**Which biaxial strain in the (10-10) plane gives BN (wurtzite) the wanted volume per atom**

Calculations with r2SCAN in VASP 6.6.1 determine at which biaxial strain in the (10-10) plane the volume per atom of BN (wurtzite) reaches 5.780 Å³, to within 0.020 Å³. The accessible settings are limited to -3.6, -2.4, -1.2 and 0 %.

A first calculation at -3.6 % returns 5.538 Å³. The value so far is too low. Since stretching a crystal usually gives it more volume, the next run uses -1.2 %, which gives 5.786 Å³.

This is within the tolerance, so the search ends. By interpolation, the setting for exactly 5.780 Å³ is about -1.26 %.